**The pressure at which MnZn3Te3Se (Amm2) attains a given band gap**

At what pressure does the band gap of MnZn3Te3Se (Amm2) come to 0.373 eV, within 0.010 eV? This is settled by calculations with LDA in GPAW. The calculations start from structures relaxed earlier with PBEsol. Runs could be performed at 0, 1, 2 and 4 GPa and at no other settings.

A first calculation at 0 GPa gives 0.439 eV. The value from the first run, made at an extreme setting, exceeds the target. With the search thus confined to one side, 1 GPa follows and gives 0.373 eV. This lies within the tolerance, and the search ends after two runs.